Using PBE+D3(BJ) in VASP, I searched for the pressure at which the calculated mean nearest-neighbour distance of In2SeS (R3m) equals 2.542 Å to within 0.003 Å. Calculations can be carried out only at the following settings: 0, 2, 4 and 6 GPa.

I began at 2 GPa and obtained 2.577 Å. The value obtained so far was too high. Since pressure usually brings the atoms closer together, I chose 6 GPa as the next setting, which gave 2.543 Å. With this value inside the tolerance, I stopped the search after two runs in total.